I have 11 crystals of space group P4/mmm to choose from and want one with a formation energy of -2.25 eV/atom, within 0.10 eV/atom. The formation energy is calculated with LDA in VASP, candidate by candidate.

I start from the mean nearest-neighbour distance of each candidate, known from earlier calculations:

| candidate | mean nearest-neighbour distance (Å) |
|---|---|
| HfNbN2 | 2.204 |
| CoNiSn2 | 2.671 |
| HfZn6W | 2.687 |
| CoNiSi2 | 2.378 |
| Ba2ScNbO6 | 2.157 |
| HfSnPb2O6 | 2.190 |
| CoNiGe2 | 2.481 |
| Mg3ZnS4 | 2.519 |
| Sr2NbGaO6 | 2.080 |
| InCuTe2 | 2.860 |
| ZnSnSeS | 2.714 |

I choose the next candidate using a trend from earlier results: in crystals of space group P4/mmm, a larger mean nearest-neighbour distance mostly comes with a higher formation energy.

For CoNiSi2, the first crystal I calculate, the result is -0.49 eV/atom. To bring the value down, I go to a crystal with a smaller mean nearest-neighbour distance: Ba2ScNbO6 (2.157 Å). It gives -3.46 eV/atom. From the last two results, a straight line suggests a mean nearest-neighbour distance near 2.247 Å. I take HfNbN2, the nearest of those left at 2.204 Å, and obtain -1.82 eV/atom. Fitting a straight line through the two latest results, I estimate a mean nearest-neighbour distance of about 2.192 Å. No remaining crystal is closer than HfSnPb2O6, with 2.190 Å, which gives -2.31 eV/atom. I have found a match: HfSnPb2O6 gives -2.31 eV/atom, which meets the target. This took four runs.